We look for the strain along [010] under uniaxial stress that gives RuAs2 (Pnnm) a uniaxial stress of 4.9 GPa, to within 0.5 GPa. Each run is an r2SCAN calculation in the unnamed plane-wave code. Only a limited set of settings is available. It consists of -1.5, -0.75, +0.75 and +1.5 %.

We start at -0.75 %. The result is -2.8 GPa.

Here the result is too low. It is known that more stretching needs more tensile stress. Following this, we try +0.75 %. It yields 2.7 GPa.

A straight line through the last two runs reaches the target near +1.35 %. The closest available setting is +1.5 %. It gives 5.2 GPa.

Close enough. The target of 4.9 GPa is reached, and the search ends after three runs.